# ReB2 (P6_3/mmc): the strain along [1-100] under uniaxial stress that gives a chosen transverse strain

The transverse strain of ReB2 (P6_3/mmc) is to be brought to 0.29 %, within 0.03 %, by choosing the strain along [1-100] under uniaxial stress. The calculations use UPET with PET-OMat-S. Calculations can be done at -2, -1, +1 and +2 % and at no other setting.

The first value, obtained at −1 %, is 0.13 %. It is known that a crystal that is stretched in one direction usually shrinks across it. With the current value too low, the search continues at −2 %, which yields 0.27 %. With this value the target of 0.29 % is met, and no further run is needed.